Take AlIn3P4 (I-42m). Which share of In replaced by Ga gives it a formation energy of -0.359 eV/atom, to within 0.007 eV/atom? We'll find out by running SevenNet-l3i5 in SevenNet. We can't pick any setting we like. We can run at 0, 16.7, 66.7, 83.3 and 100 %, and only there.

Let's begin at 66.7 %. We get -0.427 eV/atom. We're below the target. Which way to move? One run can't say. So we try 100 %, and get -0.479 eV/atom. The straight line through the last two results reaches the target near 23 %. So next is 16.7 %, the closest we have. That gives -0.356 eV/atom. That is close enough to -0.359 eV/atom. The search is done after three runs.